Using PBEsol in the unnamed code, we search for the biaxial strain in the (001) plane that gives La2CoO4 (I4/mmm) an in-plane stress of 4.361 GPa, within a tolerance of 0.600 GPa. Keep in mind that the runs are limited to -2.4, -1.2, +1.2 and +2.4 %.

Our first calculation is at -1.2 %, and it gives -3.537 GPa. We are too low at the moment. Recall that more stretching needs more tensile stress. Following that, we try +1.2 % next, which gives 2.937 GPa. The direction was right, but we are not there yet. At +2.4 %, further on, we get 5.728 GPa. The target of 4.361 GPa lies between the results for +1.2 % and +2.4 %, but neither is within the tolerance. The closest is +2.4 %, with 5.728 GPa. A straight line between the two results would reach the target at about +1.8 %.

Here are all of these runs together, in the order in which we did them.

| strain (%) | in-plane stress (GPa) |
|---|---|
| -1.2 | -3.537 |
| 1.2 | 2.937 |
| 2.4 | 5.728 |